In this example we wanted to know at which pressure the minimum direct gap of Sc3GaO6 (R3) reached 4.978 eV, within 0.005 eV. We answered this with r2SCAN+D3(BJ)-ATM calculations in the unnamed code. We restricted ourselves to 0, 5, 10 and 20 GPa, because no calculations could be carried out at any other setting.

The first run, at 0 GPa, gave 4.884 eV. We had started at one end of the range, and the result there was already too low. Because no setting lay further out on that side, the search could only continue in the other direction. The next run used 5 GPa and returned 4.933 eV. We drew a straight line through the last two results. It crossed the target at about 9.6 GPa, so we ran the nearest available setting, 10 GPa, and got 4.964 eV. The value moved toward the target but did not reach it. We went further to 20 GPa, which gave 4.981 eV. Since this was close enough to the target of 4.978 eV, no further runs were needed.